ZnCdTe2 (P-4m2): reaching a target mean nearest-neighbour distance by varying the share of Zn replaced by Mg

For ZnCdTe2 (P-4m2), the share of Zn replaced by Mg is changed until the mean nearest-neighbour distance comes to 2.7534 Å, within 0.0050 Å. Method: PET-OMAD-S+D3(BJ). Program: UPET. Runs are available only at 0, 25, 50, 75 and 100 %.

The first run is at 25 %. It gives 2.6597 Å. Too low. A second run at 0 % shows which way to go. It gives 2.6527 Å. The last step went the wrong way. The next run is at 75 %, on the other side. It gives 2.7098 Å. The value moved the right way, not far enough. Going on to 100 % gives 2.7556 Å. This meets the target of 2.7534 Å. No further runs.